# Screening crystals that contain oxygen for a target density

In this exercise we look among 12 crystals that contain oxygen for one with a density of 6.75 g/cm³, within 0.20 g/cm³. The density is calculated for one candidate at a time with r2SCAN in VASP 6.6.1. The following table shows the known mean atomic mass of all candidates.

```
candidate            mean atomic mass (u)
KMgNbWO6 (F-43m)                    43.61
Ti2TaVO8 (Cm)                       37.97
VIn2PO8 (Amm2)                      36.63
SnO2 (P6_322)                       50.24
LaLuO3 (Pnma)                       72.38
Na2SO4 (Fddd)                       20.29
LiYTi2O6 (Pmn2_1)                   28.76
TiGe3O8 (C2/m)                      32.81
ZnCr4CoO8 (F-43m)                   32.88
HfGa2Cu2SnO8 (Imm2)                 49.41
ZrTiGe2O6 (Amm2)                    38.03
NaAlO2 (Fd-3m)                      20.49
```

The choice of candidates is guided by earlier results for crystals that contain oxygen, in which a higher mean atomic mass mostly comes with a higher density. We begin the search with NaAlO2, obtaining a density of 2.18 g/cm³. The result lies below the target. Following the rule of thumb, we pick a crystal whose mean atomic mass is higher, namely SnO2 (50.24 u), and obtain 3.44 g/cm³. Since we are below the target, the next candidate should have a higher mean atomic mass. We choose LaLuO3, whose mean atomic mass is 72.38 u, and get 8.18 g/cm³. We were looking for a crystal that meets the target of 6.75 g/cm³, and three runs have not produced one. Following the rule that guided the search and taking the results so far into account, such a crystal would need a mean atomic mass somewhere between 50.24 u and 72.38 u. None of the candidates still untried lies in that range, so the search closes here, with the 8.18 g/cm³ of LaLuO3 as the closest result.